A search over the pressure for the density of FeNi (P4/mmm)

This section determines the pressure for which FeNi (P4/mmm) attains a density of 8.816 g/cm³, to within 0.040 g/cm³, using PW91 calculations in SIESTA 5.4.2. Runs can be carried out only at 0, 5, 10 and 20 GPa, so the answer has to be found among these settings.

The initial run is made at 0 GPa and gives 8.411 g/cm³.

Pressure raises the density, as is known from physics. With the current value too low, this fixes the side on which the next setting lies, and 10 GPa was therefore run. Its result was 8.833 g/cm³.

This result lies close enough to the target, so no further runs are needed.

An interpolation between the calculated points suggests that the value of 8.816 g/cm³ itself corresponds to about 9.60 GPa.